The question is which pressure brings the density of Sc2Al2InN5 (Immm) to 5.32 g/cm³, within 0.01 g/cm³. It is answered with PBEsol in VASP. The data set covers 0, 1.5, 3, 4.5 and 6 GPa and no other settings.

At 0 GPa, the first run gives 5.21 g/cm³. The current value is too low. The next setting is 3 GPa, because pressure raises the density. The result is 5.28 g/cm³. Drawing a straight line through the last two results puts the target near 4.7 GPa. The closest setting we can use is 4.5 GPa. The result is 5.32 g/cm³. The result is within the tolerance, so no further run is needed.